Problem: 8 crystals of space group Fm-3m are candidates for a maximum zone-centre phonon frequency without LO shift of 627.65 cm⁻¹, within 20.00 cm⁻¹. We calculate them one by one with PBEsol in Quantum ESPRESSO 7.5. From earlier calculations, the candidates have the following values of volume per atom.

| candidate | volume per atom (Å³) |
|---|---|
| Sr2TaGaO6 | 12.2 |
| ZrTiGe2O6 | 12.4 |
| Rb3Sb | 41.7 |
| K2NaAlF6 | 13.4 |
| Li2PtH6 | 8.0 |
| Ba2LaTaO6 | 16.2 |
| Sr2TaAlO6 | 11.7 |
| Cs2AgSbCl6 | 29.5 |

For crystals of space group Fm-3m, earlier results show that those with a larger volume per atom mostly have a lower maximum zone-centre phonon frequency without LO shift, so the choice follows volume per atom.

Calculating Sr2TaAlO6 first yields a maximum zone-centre phonon frequency without LO shift of 863.34 cm⁻¹. Too high, so the next pick has a larger volume per atom: Ba2LaTaO6, 16.2 Å³, giving 821.97 cm⁻¹. This is too high, so a crystal with a larger volume per atom comes next: Cs2AgSbCl6, with a volume per atom of 29.5 Å³. It gives 268.64 cm⁻¹. The results so far and the rule guiding the search place the volume per atom of the wanted crystal between 16.2 Å³ and 29.5 Å³. No untried candidate lies in this range, so the search ends without a match. The closest result was that of Ba2LaTaO6, at 821.97 cm⁻¹.